Picking one of the crystals of four elements by its minimum direct gap

The task was to find a crystal with a minimum direct gap of 2.09 eV, within 0.10 eV, among 13 crystals of four elements. Calculations used PBE0 in VASP, one crystal after another. A prior relaxation with PBEsol supplied the crystal structures. Each candidate came with a known mean atomic mass, shown below.

```
candidate            mean atomic mass (u)
Cu6MoSnS8 (Pm)                         53
ZrHfSi2O8 (I-4m2)                      38
Ti4PdPt3Ge4 (P-43m)                    98
AlGaIn2Sb4 (R3m)                      102
Ba2TiPbO6 (P4mm)                       63
NaTi2BiO6 (P4mm)                       42
NaTiCuN2 (P-4m2)                       32
CsAgPb2I6 (P4/mmm)                    142
Rb2TaNbO6 (Fm-3m)                      54
YScAl4N6 (Cm)                          27
Zn4Te2SeS (Amm2)                       78
Sr2ZrTiO6 (P4/mcc)                     41
Ga2InBiO6 (R3)                         56
```

Earlier results for crystals of four elements showed a pattern. Those with a higher mean atomic mass mostly had a smaller minimum direct gap. This guided the choice.

1. A first calculation on Ba2TiPbO6 gave a minimum direct gap of 3.68 eV.
2. The result was above the target. We chose AlGaIn2Sb4, whose mean atomic mass was higher at 102 u. It gave 1.02 eV.
3. A linear estimate placed the target at a mean atomic mass of about 86 u. Among the remaining crystals, Zn4Te2SeS was closest at 78 u. It came out at 2.32 eV.
4. This was too high. We picked Ti4PdPt3Ge4, with a higher mean atomic mass of 98 u. The result was 2.09 eV.

This was the one. It met the target of 2.09 eV, and the search ended after four runs.